## Which of the crystals of space group Pmm2 has the wanted density of states near the Fermi level

We search 10 crystals of space group Pmm2 for one with a density of states near the Fermi level of 0.6 states/eV per atom. A deviation of up to 0.1 states/eV per atom is accepted. Each candidate is calculated in turn with LDA in CP2K. The geometries come from an earlier relaxation with PBE+D3(BJ), a separate method. The table below lists the mean atomic mass of each candidate. These values are already known.

| candidate | mean atomic mass (u) |
|---|---|
| GaAgSeO | 68.1 |
| AlAgSeO | 57.5 |
| B4AsN3 | 20.0 |
| ScAgSeO | 61.9 |
| In2HSe2I | 85.9 |
| InB3N4 | 25.4 |
| InAgSeO | 79.4 |
| B3SbN4 | 26.3 |
| Ni2PBr2Cl | 57.3 |
| B4SbN3 | 25.9 |

We use a rule from earlier results for crystals of space group Pmm2. In these crystals, the density of states near the Fermi level mostly rises with the mean atomic mass. So a higher mean atomic mass points to a higher density of states near the Fermi level.

We start with Ni2PBr2Cl. The calculation gives 0.4 states/eV per atom. The result is too low. The search moves to a higher mean atomic mass. The next candidate is InAgSeO, at 79.4 u. It yields 0.2 states/eV per atom. InAgSeO did not bring the value closer to the target. The rule of thumb fails in this case. So the mean atomic mass does not settle everything. We go on with the search. Since the result is too low, the next candidate has a higher mean atomic mass. It is In2HSe2I, whose mean atomic mass is 85.9 u. The calculation gives 0.5 states/eV per atom. The value meets the target of 0.6 states/eV per atom. The search ends with this crystal.